The search covers 15 crystals of space group Pm that contain arsenic, looking for a density of 5.50 g/cm³ within 0.06 g/cm³. I calculated the density for one candidate at a time, with PET-OMAD-S in UPET. The table below gives the mean atomic mass of each candidate, which was known in advance.

\begin{tabular}{lr}
\hline
candidate & mean atomic mass (u) \\
\hline
Ag6AsPSe8 & 87 \\
Al4AsP3 & 34 \\
In8As7P & 92 \\
Al2GaInSbAs3 & 73 \\
Ga7BAs8 & 69 \\
TaNb2AsO10 & 43 \\
Ag6AsPS8 & 63 \\
Ag6AsPTe8 & 111 \\
Al3InSb3As & 79 \\
GaInAsP & 73 \\
AlGa3SbAs2P & 67 \\
AlGa3As2N2 & 52 \\
Cu6SbAsS8 & 52 \\
Al2GaIn2As3P2 & 64 \\
AlGaIn6Sb4As4 & 98 \\
\hline
\end{tabular}

For crystals of space group Pm that contain arsenic, earlier results suggest a trend: the mean atomic mass and the density tend to rise together, so those with a higher mean atomic mass mostly have a higher density. This guides which one to pick. For the first run I took GaInAsP, and the result is 5.03 g/cm³. Since the value falls short, the next candidate is Al3InSb3As, whose mean atomic mass of 79 u is higher. The result is 4.59 g/cm³. Against expectation, the result for Al3InSb3As is further from the target. The mean atomic mass is evidently not the whole story, so the search continues. Since the value falls short, the next candidate is AlGaIn6Sb4As4, whose mean atomic mass of 98 u is higher. The result is 5.46 g/cm³. This is close enough to the target of 5.50 g/cm³, so the search ends here, after three runs.